**Finding the pressure at which Li2HfF6 (P-31m) reaches a target mean nearest-neighbour distance**

Calculations with PET-OMAD-S in UPET are used to locate the pressure at which Li2HfF6 (P-31m) has a mean nearest-neighbour distance of 1.98 Å, within 0.01 Å. Calculations are available only at 0, 3, 6 and 9 GPa.

At 0 GPa, the starting point, the value is 2.01 Å. It is known that pressure usually brings the atoms closer together. Given a result that is too high, the search continued with 3 GPa, which gave 1.98 Å. This satisfies the tolerance around the target 1.98 Å, and the search concludes after two runs.